Calculations with PET-OMAD-S in UPET were used to find the strain along [010] under uniaxial stress giving WMo3 (Cmmm) a density of 12.75 g/cm³, within 0.01 g/cm³. Only the settings -4.5, -3, -1.5 and 0 % were available for the runs.

At -3 %, the first run gave 12.80 g/cm³.

The value so far was too high. Since stretching a crystal usually lowers its density, the next run used -1.5 %, which gave 12.75 g/cm³. This met the target of 12.75 g/cm³: at -1.5 %, the value was 12.75 g/cm³, after two runs.